Using Quantum ESPRESSO with PBEsol, I looked for the biaxial strain in the (11-20) plane at which the density of NbB2 (P6/mmm) came to 7.09 g/cm³, allowing a deviation of 0.02 g/cm³. The set of settings open to calculation was -1, 0, +1 and +2 %, and nothing else.

My first run was at 0 %. It gave 6.97 g/cm³. With the result too low, I used the fact that stretching a crystal usually lowers its density to pick the side of the next step. -1 % gave 7.08 g/cm³. Since that was close enough to 7.09 g/cm³, no further runs were needed.